Determination of the biaxial strain in the (001) plane that sets the density of Ga3AlN4 (P-43m)

For Ga3AlN4 (P-43m), the biaxial strain in the (001) plane is varied until the density equals 5.427 g/cm³ within 0.010 g/cm³. Each run uses PBEsol in VASP 6.6.1. The settings at which a run can be performed are -2, -1, 0, +1 and +2 %, and no intermediate values are available.

The search starts at 0 %, which gives 5.446 g/cm³. So far the result is too high. It is known that stretching a crystal usually lowers its density. The next setting is therefore +2 %, and it yields 5.355 g/cm³. With the target bracketed by 0 % and +2 %, the setting +1 % is tried next and gives 5.398 g/cm³. The target of 5.427 g/cm³ lies between the results for 0 % and +1 %, two neighbouring settings, but neither result is within the tolerance. The search ends without a match. The closest result is 5.446 g/cm³, from 0 %. A straight line between the two results reaches 5.427 g/cm³ at about +0.4 %.

The following table records each run in the sequence in which it was performed.

```
strain (%),density (g/cm³)
0,5.446
2,5.355
1,5.398
```